Using VASP 6.6.1 with PBE, we search for the biaxial strain in the (010) plane at which the density of CoNiSi4 (C2/m) equals 5.001 g/cm³ to within 0.010 g/cm³. The settings open to us are limited to -4.5, -3, -1.5 and 0 %, so only these can be considered.

Our starting point is 0 %. There the result is 4.902 g/cm³. The result is too low. Physics helps with the next choice here: stretching a crystal usually lowers its density. Following this, we move to −1.5 %, which gives 4.995 g/cm³. Since this falls within the tolerance, the search ends after two runs.